The aim here is to find the biaxial strain in the (001) plane at which VF2 (rutile) has a band gap of 0.539 eV, to within 0.006 eV, using PBEsol in VASP. The calculations are limited to a fixed set of settings, namely -0.5, 0, +0.5 and +1 %.

The search begins at 0 %, with a result of 0.584 eV. The value is above the target. One run alone cannot tell us the direction, so we try +0.5 % next and obtain 0.553 eV. The step helped, though not enough. Continuing to +1 % gives 0.524 eV. This search finds no suitable setting. The closest result is 0.553 eV, from +0.5 %, and it belongs to the neighbouring pair +0.5 % and +1 %, whose results lie on either side of the target of 0.539 eV without either being within the tolerance. A straight line between them reaches the target at roughly +0.74 %.

All runs mentioned above appear in the table below, arranged in the order in which they were performed.

| strain (%) | band gap (eV) |
|---|---|
| 0 | 0.584 |
| 0.5 | 0.553 |
| 1 | 0.524 |